### Locating the wanted maximum zone-centre phonon frequency without LO shift among crystals that contain fluorine

Among 8 crystals that contain fluorine, the workflow seeks one with a maximum zone-centre phonon frequency without LO shift within 6.00 cm⁻¹ of 325.30 cm⁻¹, calculating the maximum zone-centre phonon frequency without LO shift with PBE in GPAW for one candidate at a time.

The volume per atom of every candidate is known from earlier calculations and is listed below.

<table>
<tr><th>candidate</th><th>structure</th><th>volume per atom (Å³)</th></tr>
<tr><td>Ca2NF</td><td>P-3m1</td><td>16.046</td></tr>
<tr><td>CuPbPF</td><td>P4/mmm</td><td>19.561</td></tr>
<tr><td>CuGePF</td><td>P4/mmm</td><td>15.251</td></tr>
<tr><td>NaYF4</td><td>R-3m</td><td>14.316</td></tr>
<tr><td>CuSnPF</td><td>P4/mmm</td><td>17.810</td></tr>
<tr><td>Sr2ClF3</td><td>R3m</td><td>20.718</td></tr>
<tr><td>CsNaF2</td><td>R-3m</td><td>20.113</td></tr>
<tr><td>NaBiBr2F2</td><td>P4mm</td><td>20.188</td></tr>
</table>

Earlier results for crystals that contain fluorine indicate that those with a larger volume per atom mostly have a lower maximum zone-centre phonon frequency without LO shift, and the search uses this. First, CsNaF2 is calculated. Its maximum zone-centre phonon frequency without LO shift is 253.58 cm⁻¹. Since the value is too low, the next candidate is CuSnPF, whose volume per atom is smaller (17.810 Å³). Result: 373.90 cm⁻¹. This is too high, so the next candidate has a larger volume per atom: CuPbPF, with 19.561 Å³. It gives 327.74 cm⁻¹. This is the crystal being looked for. The search ends after three runs.